Question: at which biaxial strain in the (100) plane does the strain normal to the plane of Zn3Pt10Sn3 (Amm2) reach −1.6 %, within 0.3 %? Answered with PBEsol calculations in VASP 6.6.1. Calculations can be done at -2.4, -1.2, +1.2 and +2.4 % only.

Starting at −1.2 %, the result is 1.6 %.

The value so far is too high. Since a crystal that is stretched in a plane usually gets thinner across it, the next setting is +1.2 %, which gives −1.5 %.

This meets the target within the tolerance, and no further runs are needed.